AlGaInSb3 (Cm): choosing the strain along [001] under uniaxial stress to reach a target transverse strain

Using PBEsol in the unnamed code, we look for the strain along [001] under uniaxial stress at which the transverse strain of AlGaInSb3 (Cm) equals 1.1 % to within 0.1 %. Only the settings -3, -1.5, +1.5 and +3 % can be computed, and the search is restricted to these values.

Our starting point is −1.5 %, which gives 0.5 %.

The result so far is too low, and a crystal that is stretched in one direction usually shrinks across it. On that basis the search continues with −3 %, which returns 1.0 %. The result lies within the tolerance, which completes the search after two runs.